Screening crystals of three elements for a target minimum direct gap

The question is which of 9 crystals of three elements has a minimum direct gap of 10.25 eV, within 0.20 eV. The minimum direct gap is calculated with HSE06 in VASP, one candidate at a time. Before these calculations, the structures had been relaxed with a different method, PBE. The mean atomic mass is already known for every candidate, as listed below.

```
candidate	structure	mean atomic mass (u)
Hf2GeO6	C2	58.40
Al4AsP3	P-4m2	34.47
K2CO3	C2/c	23.03
WMo2Si6	C222	60.47
TiSnO3	R-3	42.91
LiHF2	R-3m	11.49
Si3Ge3N8	R-3m	29.59
Zn5Se3S2	I-4m2	62.79
Cd3SeS2	P3m1	80.05
```

Earlier results for crystals of three elements show that those with a higher mean atomic mass mostly have a smaller minimum direct gap. That is a useful guide when choosing the next candidate.

The calculation for Al4AsP3, the first candidate, gives 2.23 eV. We are below the target, so I chose LiHF2, which has a lower mean atomic mass (11.49 u). The calculation gives 10.34 eV. So this crystal is the one, found after two runs.